The degree of spin polarisation near the Fermi level of crystals of space group F-43m and the search for a target value

The task is to find, among 13 crystals of space group F-43m, a crystal with a degree of spin polarisation near the Fermi level of 99.6 % within 4.0 %. We calculate one candidate after another with r2SCAN, using VASP 6.6.1. The calculations use crystal structures that we relax beforehand with PBEsol. Each candidate comes with a known mean atomic mass, listed in the table below.

<table>
<tr><th>candidate</th><th>mean atomic mass (u)</th></tr>
<tr><td>Co4WMo</td><td>86</td></tr>
<tr><td>FeCoNi2</td><td>58</td></tr>
<tr><td>Mn2CoGe</td><td>60</td></tr>
<tr><td>CrFeCoGe</td><td>60</td></tr>
<tr><td>KLaRuSnO6</td><td>49</td></tr>
<tr><td>ErScGaAu</td><td>120</td></tr>
<tr><td>TaCoNiRu</td><td>100</td></tr>
<tr><td>CoNiCuRu</td><td>71</td></tr>
<tr><td>AlCoNiRu</td><td>61</td></tr>
<tr><td>NbNi4Sn</td><td>74</td></tr>
<tr><td>KLaZrRuO6</td><td>47</td></tr>
<tr><td>MnCoNi2</td><td>58</td></tr>
<tr><td>GdScIr4</td><td>162</td></tr>
</table>

Earlier results show a trend for crystals of space group F-43m. When their mean atomic mass is higher, their degree of spin polarisation near the Fermi level is mostly lower, so I let this guide the choice. Our first calculation treats NbNi4Sn and gives a degree of spin polarisation near the Fermi level of 30.4 %. Because the result is too low, we move to a lower mean atomic mass and choose KLaZrRuO6 (47 u). Its result is 100.0 %. That is close enough to 99.6 %, and the search ends with this crystal.